The aim is to find the strain along [001] under uniaxial stress at which NbP (I4_1md) has a density of 6.515 g/cm³, to within 0.007 g/cm³. Each trial setting is calculated with PBEsol using VASP 6.6.1. Runs are available at -1.5, 0, +1.5 and +3 % and at no other settings.

A first calculation at 0 % returns 6.559 g/cm³. The value obtained so far is too high. Since stretching a crystal usually lowers its density, the next run uses +3 %, which gives 6.472 g/cm³. A straight line through the last two runs reaches the target at about +1.5 %. The nearest available setting is +1.5 %, which gives 6.518 g/cm³. With this result inside the tolerance, we stop after three runs.